Our target is an elastic constant C12 of 125.6 GPa, within 4.0 GPa, among 8 crystals of the CsCl type that contain ruthenium. Candidates are calculated one at a time with PET-OMat-S in UPET. Earlier calculations give the volume per atom for every candidate, as summarised in the following table.

```
candidate  volume per atom (Å³)
CuRu                      12.85
TiRu                      14.62
HfRu                      17.04
InRu                      16.93
LuRu                      18.45
VRu                       13.58
FeRu                      12.96
ZrRu                      17.50
```

Earlier work on crystals of the CsCl type that contain ruthenium shows that their volume per atom and elastic constant C12 mostly move in opposite directions: a larger volume per atom tends to mean a lower elastic constant C12. This informs our choice.

Calculating CuRu first, we find an elastic constant C12 of 200.4 GPa.

Being above the target, this calls for a candidate with a larger volume per atom. InRu, at 16.93 Å³, gives 126.1 GPa.

This is within the tolerance of the target value, so this crystal is the one we were looking for, found after two runs.